Screening crystals that contain silicon for a target value of the phonon-limited resistivity at 300 K

Using PBEsol in the unnamed code, the phonon-limited resistivity at 300 K is calculated for one candidate after another, in order to find which of 13 crystals that contain silicon reaches 12.4 μΩ cm within 1.0 μΩ cm. For each candidate, the Drude plasma energy has already been calculated. The values are as follows.

```
candidate	Drude plasma energy (eV)
SrAlSi (P-6m2)	4.0
ZrMoSi (Fmmm)	3.6
Zr3WSi2 (Fmm2)	3.7
RuSiGe (P4/nmm)	3.4
W2SiGe (P-6m2)	3.7
Ru2SiGe (P4/mmm)	5.9
VSiGe (P4/nmm)	4.5
Nb2SiC (P-6m2)	3.3
TaSiSb (P4/nmm)	2.6
ZrHfTa2Si2 (Fmm2)	4.0
HfTiSi2Ge2 (F222)	5.3
Hf2Si (I4/mcm)	3.6
TiSiGe (Fdd2)	5.0
```

The choice is guided by earlier results for crystals that contain silicon: where the Drude plasma energy is higher, the phonon-limited resistivity at 300 K mostly takes a smaller value. The first crystal calculated is ZrHfTa2Si2, with a result of 26.9 μΩ cm. The value is too high. Taking TiSiGe next, whose Drude plasma energy is 5.0 eV and thus higher, gives 12.6 μΩ cm. This lies within the tolerance, and the crystal is accordingly the one sought.